Using PBE in Quantum ESPRESSO 7.5, we calculate the volume per atom of PdSe (NiAs type) at several settings of the strain along [0001] under uniaxial stress, looking for the one that gives 18.81 Å³ within 0.01 Å³. Runs are available at -1, 0, +1 and +2 % and at no other settings.

The first run, at 0 %, gives 18.77 Å³. A value that is too low can be corrected with some basic physics: stretching a crystal usually gives it more volume. So we move to +2 %. This gives 18.85 Å³. The straight line through our last two points crosses the target near +1.0 %. Running at +1 %, the closest setting, gives 18.81 Å³. That result is close enough to 18.81 Å³, and we can stop.